The aim is to identify, among 8 crystals of space group I4mm, one whose bulk modulus equals 182.9 GPa within 5.0 GPa. Each candidate is calculated separately in UPET 0.3.1 using PET-OMat-S. Previous calculations give the following values of the volume per atom for the candidates.

```
candidate	volume per atom (Å³)
LuVHg	21.427
FeCo8Se3S5	14.876
ZrHfGa6	17.436
Ni2Pt2SiGe3	14.566
BaCuSn3	27.582
Li6VBr7Cl	21.831
Ta4SeS3N4	13.240
SrZn3Ga	20.890
```

In earlier results for crystals of space group I4mm, those with a larger volume per atom have, for the most part, a lower bulk modulus. The selection of candidates takes this into account.

1. Calculated first, SrZn3Ga gives a bulk modulus of 45.7 GPa.
2. This lies below the target. With its smaller volume per atom of 13.240 Å³, Ta4SeS3N4 is calculated next and gives 193.3 GPa.
3. Linear estimation from the two latest results points to a volume per atom near 13.779 Å³. The remaining candidate closest to this is Ni2Pt2SiGe3 (14.566 Å³), for which the result is 139.0 GPa.

After three runs, the search is closed without a result. The rule used to select candidates, taken together with the values already computed, places the required volume per atom between 13.240 Å³ and 14.566 Å³. No untried candidate lies in this range. Of the crystals examined, Ta4SeS3N4 came nearest, with 193.3 GPa.